## A screen of crystals of space group Pbca by band gap

Calculations with PBEsol, run in GPAW 26.7.0, are made one candidate at a time to find which of 10 crystals of space group Pbca reaches a band gap of 5.827 eV, within 0.200 eV.

The table below lists the mean atomic mass of each candidate, which is already known.

\begin{tabular}{lr}
\hline
candidate & mean atomic mass (u) \\
\hline
ZnSeO3 & 38.47 \\
TiO2 & 26.62 \\
NiP & 44.83 \\
GeO2 & 34.88 \\
ZnSn & 92.04 \\
ZnBi & 137.18 \\
CoSbS & 70.92 \\
PdS2 & 56.85 \\
SnO2 & 50.24 \\
SiO2 & 20.03 \\
\hline
\end{tabular}

Among crystals of space group Pbca, a higher mean atomic mass mostly goes with a smaller band gap, according to earlier results. The search uses this to choose the next candidate.

The first candidate is CoSbS, and its band gap comes out as 0.370 eV.

To bring the value up, the search moves to a lower mean atomic mass. With 26.62 u, TiO2 is chosen, and it gives 2.336 eV.

Since the value is too low, we turn to SiO2, with a lower mean atomic mass of 20.03 u. The result is 5.765 eV.

This is the crystal that was sought, and no further candidates need to be checked.